Selection of a crystal from crystals of space group Pm-3m by its Young's modulus

The question is which of 16 crystals of space group Pm-3m has a Young's modulus of 417 GPa, within 10 GPa. The Young's modulus is calculated for one candidate at a time with SevenNet-0 in SevenNet.

For each candidate, volume per atom is already known from earlier calculations and is listed here:

```
candidate,volume per atom (Å³)
Sc3TiN4,11.0
Ca3SnO,22.7
ScAl3N4,9.3
MnSn3Te4,31.1
Zr3HfN4,12.2
Mn4Co8Pb3Sb,14.0
Ti3TaC4,10.5
Ga3InSb4,25.7
LiPd2Bi,17.6
Zn4Te3Se,22.8
MgZn3Se4,19.9
Fe3PdN,11.5
Ca3SnS,29.7
Ca3SnSe,31.9
Mg3GaN,16.4
Co3PbC,11.9
```

Earlier results for crystals of space group Pm-3m indicate that those with a larger volume per atom mostly have a lower Young's modulus, and the choice was guided by this. LiPd2Bi was calculated first and gives 30 GPa. Too low a value is obtained, so the search moves to a smaller volume per atom. Ti3TaC4, at 10.5 Å³, gives 364 GPa. From a straight line through the two most recent results, a volume per atom of about 9.4 Å³ is expected to meet the target. ScAl3N4, with 9.3 Å³, is nearest among those left and yields 423 GPa. This crystal meets the tolerance and is the one that was looked for.